We sought the pressure at which the lattice parameter a of ScTaO4 (Cmc2_1) reaches 3.696 Å within 0.002 Å, using MACE-MPA-0+D3(BJ) calculations in MACE 0.3.16. Calculations are available only at the following settings: 0, 3, 6 and 12 GPa.

The first run, at 6 GPa, gives 3.712 Å.

It is known that pressure usually shortens the lattice parameters. As the value so far was too high, the search moved to 12 GPa, where the result was 3.696 Å. This lies within the tolerance of the target value, and the search therefore stops here.